Runs with PBEsol in VASP 6.6.1 determine at which biaxial strain in the (001) plane the volume per atom of Y2Ti2O7 (C2/m) equals 14.740 Å³, within 0.010 Å³. The available runs cover -0.8, 0, +0.8 and +1.6 % and no other settings.

The first run, at 0 %, gives 14.559 Å³. Because stretching a crystal usually gives it more volume, a result that is too low points to +1.6 % as the next setting. That run gives 14.742 Å³. This value falls within the tolerance, and the search concludes.